We search 12 crystals of space group R-3m that contain silicon for a bulk modulus of 66.6 GPa, within 8.0 GPa. The calculations use PBEsol in VASP 6.6.1. One candidate is done at a time. Below is the formation energy for each candidate, taken from earlier calculations.

```
candidate  formation energy (eV/atom)
ZrTaSi2                       -0.4330
ZrNbSi2                       -0.5149
TiNiSi4                       -0.4257
ZrMoSi2                       -0.2966
Si5PbN8                       -0.5649
ZrNiSi4                       -0.4856
Si5SnN8                       -0.8196
HfNiSi4                       -0.4278
Mg3AlSi8                       0.0498
CaSi2                         -0.4149
ZrSi5N8                       -1.0217
TaNiSi4                       -0.2806
```

Earlier results for crystals of space group R-3m that contain silicon show a trend. Those with a higher formation energy mostly have a lower bulk modulus. This guides the choice.

First candidate: ZrSi5N8, giving 260.1 GPa.

The last result is too high. So a crystal with a higher formation energy is next: ZrMoSi2, with -0.2966 eV/atom. It gives 150.4 GPa.

The result is above the target. So the next pick is Mg3AlSi8, with a higher formation energy of 0.0498 eV/atom. It gives 68.8 GPa.

That is close enough to 66.6 GPa. This crystal is the answer.